## Screening crystals that contain ruthenium for a target Fermi velocity

Which of 9 crystals that contain ruthenium reaches a Fermi velocity of 2.038 ×10⁵ m/s, within 0.100 ×10⁵ m/s? To answer this, the Fermi velocity is computed with LAK in VASP for one candidate at a time. Structural relaxation was carried out earlier with PBE, and the relaxed structures served as input for these calculations.

Each candidate's mean atomic mass is already known and serves as a guide. The values are listed below.

| candidate | mean atomic mass (u) |
|---|---|
| NiRu (P4/mmm) | 79.88 |
| NiRu2 (CdI2 type) | 86.94 |
| IrRu2 (CdI2 type) | 131.45 |
| FeRu (Cmmm) | 78.46 |
| Ni2RuSn (Heusler) | 84.29 |
| Ni2RuSi (Heusler) | 61.64 |
| NiCuRu (P3m1) | 74.44 |
| AlRhRu (I4mm) | 76.99 |
| Ni2RuGe (Heusler) | 72.77 |

The choice is guided by earlier results for crystals that contain ruthenium, where the Fermi velocity is mostly higher when the mean atomic mass is higher. Beginning with AlRhRu, the workflow obtains a Fermi velocity of 2.701 ×10⁵ m/s. With the last result too high, NiCuRu is chosen next for its lower mean atomic mass of 74.44 u. Its calculation gives 3.232 ×10⁵ m/s. Here the rule of thumb fails: NiCuRu moves the result away from the target, showing that the mean atomic mass alone does not determine it. The workflow continues with another candidate. With the last result too high, Ni2RuSi is chosen next for its lower mean atomic mass of 61.64 u. Its calculation gives 1.995 ×10⁵ m/s. This crystal is therefore the one the search was looking for, and the search ends after three runs.